Which of 10 crystals of space group R32 has a band gap of 2.674 eV, within 0.200 eV? We calculate the band gap candidate by candidate with PW91 in FLEUR. The crystal structures stem from an earlier relaxation with PBE. The candidates and their known mean atomic mass are:

| candidate | mean atomic mass (u) |
|---|---|
| LuYAl2O6 | 41.4 |
| LaYAl2O6 | 37.8 |
| Mg2Zn | 38.0 |
| Au5Sn | 183.9 |
| Nb3V3As2 | 72.7 |
| GdYAl2O6 | 39.6 |
| CuAu5 | 174.7 |
| LuAl2BiO6 | 53.4 |
| Au5Bi | 199.0 |
| LaYGa2O6 | 46.3 |

Among crystals of space group R32, a higher mean atomic mass has mostly gone together with a smaller band gap in earlier results, and the search makes use of this.

Candidate one is LaYAl2O6, which yields 4.547 eV. The result lies above the target. We move to a higher mean atomic mass and choose Nb3V3As2 (72.7 u), which yields 0.000 eV. Drawing a straight line through the last two results, we expect the target at a mean atomic mass of about 52.2 u. The nearest candidate left is LuAl2BiO6 (53.4 u), which yields 2.619 eV. The result lies within the tolerance. We take this crystal as the answer and end the search.